# Looking among films with (100) faces for one with the wanted ionisation energy

Among 14 films with (100) faces, I looked for one with an ionisation energy of 7.6 eV to within 0.2 eV. The calculations were done with revTPSS in VASP 6.6.1, one candidate at a time. The structures used here come from an earlier relaxation with PBEsol, not with the method used for these values. We already have the band gap of each candidate from earlier calculations. I have listed them here:

```
candidate,crystal structure,film,band gap (eV)
In2TeS(100),Pmn2_1,8.4 Å,1.008
Hf3Sn2O10(100),–,"9 Å, Sn at the surface",0.626
BaHCl(100),P4/nmm,10.9 Å,3.724
AlGa2SbAs2(100),Imm2,8.3 Å,0.730
SiO2(100),P2_1,13.1 Å,1.967
HfO2(100),–,"9 Å, Hf at the surface",3.417
Cs3H3Br2F4(100),–,"9 Å, Br at the surface",4.517
LaCuSeO(100),P4/nmm,8.0 Å,1.481
BaZnSO(100),Cmcm,5.9 Å,2.261
MgTa2O6(100),P4_2/mnm,9.5 Å,3.452
TaAlO4(100),C2/m,11.6 Å,4.059
YSc2InN4(100),I-4m2,11.6 Å,1.105
Sc2GeTe2Se2(100),Imm2,8.4 Å,0.417
CsHF2(100),–,"9 Å, F at the surface",6.669
```

Among films with (100) faces, a larger band gap has mostly gone with a higher ionisation energy in earlier results. That helped decide which candidate to try.

First came SiO2(100). Its ionisation energy came out at 6.5 eV.

That is too low, so the next candidate has a larger band gap: HfO2(100), with 3.417 eV. It gave 5.0 eV.

Against the rule of thumb, HfO2(100) took the result further from the target. So the band gap is only part of the picture, and the search continues. Since the result is below the target, I moved to a larger band gap and took CsHF2(100) (6.669 eV), which gave 7.5 eV.

Since that is close enough to 7.6 eV, this crystal is the one the search was meant to find, and the search ends after three runs.